Among 13 crystals that contain niobium, we look for one whose bulk modulus equals 190.7 GPa, within 7.0 GPa, calculating one candidate after another with PET-OMAD-S in UPET 0.3.1.

Earlier calculations give the formation energy of each candidate, as listed below.

\begin{tabular}{lrr}
\hline
candidate & structure & formation energy (eV/atom) \\
\hline
Zr2TiNbSi8 & Amm2 & -0.6803 \\
Ti3Nb2CN4 & R3m & -1.4694 \\
TaNbMo2As8 & P1 & -0.4307 \\
TaNbN2 & Pc & -1.2942 \\
NbSiC2 & P6\_3mc & 0.1164 \\
NbWSiGe & Pmm2 & -0.1965 \\
TiNbMo4 & P2/m & -0.1100 \\
NbMo2CN2 & P-6m2 & -0.7432 \\
TaNb5C6 & P-6m2 & -0.2541 \\
Ti2NbVSi8 & Amm2 & -0.5684 \\
TiNb2CN2 & P3m1 & -1.2157 \\
Ti2NbCN2 & P3m1 & -1.4713 \\
Ta4Nb2N3 & C2/m & -1.0847 \\
\hline
\end{tabular}

Among crystals that contain niobium, a higher formation energy mostly goes with a lower bulk modulus, according to earlier results. The search uses this to choose among the candidates.

The search begins with TiNbMo4. Its bulk modulus comes out at 213.2 GPa. Since the value is too high, the next choice is NbSiC2, with a higher formation energy of 0.1164 eV/atom. The calculation returns 191.9 GPa. The search therefore ends with this crystal as the one sought.